We set out to find which of 10 crystals that contain magnesium has a volume per atom of 10.53 Å³, within 0.60 Å³, calculating the volume per atom with MACE-MPA-0 in MACE for one candidate at a time.

The following table lists the candidates together with their mean atomic mass, known in advance.

| candidate | structure | mean atomic mass (u) |
|---|---|---|
| MgCo6P4 | P-6m2 | 45.6 |
| Mg2SiSnP4 | I-4 | 39.9 |
| Mg6SO5 | P2/m | 21.5 |
| Mg3MnZn2O6 | P3m1 | 29.6 |
| Mg3CdS4 | C2/m | 39.2 |
| CaMg4Zr | P-6m2 | 38.1 |
| MgO | rock salt | 20.2 |
| CaLi2MgAsPO8 | P3 | 22.3 |
| MgGePN | P3m1 | 35.5 |
| MgCd3Se2S2 | P3m1 | 72.9 |

Among crystals that contain magnesium, a higher mean atomic mass has generally gone together with a larger volume per atom in earlier results, so the search was steered accordingly.

The first candidate was MgCd3Se2S2, whose volume per atom came out as 27.50 Å³. Since the value lay above the target, the next candidate was MgGePN, which has a lower mean atomic mass of 35.5 u, and its calculation returned 16.75 Å³. This is too high, so we turned next to a crystal with a lower mean atomic mass, namely Mg6SO5, whose mean atomic mass is 21.5 u. It gave 10.89 Å³. This is the crystal that was sought, so the search ended here after three runs.